### The mean nearest-neighbour distance of YGaIn2N4 (Pm) as a function of strain along [001] under uniaxial stress

We seek the strain along [001] under uniaxial stress that brings the mean nearest-neighbour distance of YGaIn2N4 (Pm) to 2.0605 Å. The tolerance is 0.0004 Å. Calculations use PBEsol in Quantum ESPRESSO 7.5. Calculations are available only at -2, -1, 0, +1 and +2 %.

We start at 0 %. This gives 2.0648 Å. The current result is too high. It is known that stretching a crystal usually moves its atoms apart. The search therefore moves to -2 %, which gives 2.0607 Å. It matches the target of 2.0605 Å within the tolerance. No further runs are needed.